The aim here is to find the strain along [100] under uniaxial stress that gives AlCu2Pt (C2/m) a uniaxial stress of 0.972 GPa, within 0.200 GPa. All runs use PBE, in GPAW 26.7.0. The available runs are limited to -2, -1, +1 and +2 %.

The search starts at -2 %. This gives -2.551 GPa.

The next run uses +1 % and gives 1.060 GPa. This choice follows from the last result, which was too low, and from the fact that more stretching needs more tensile stress.

This is within the tolerance. The search ends here.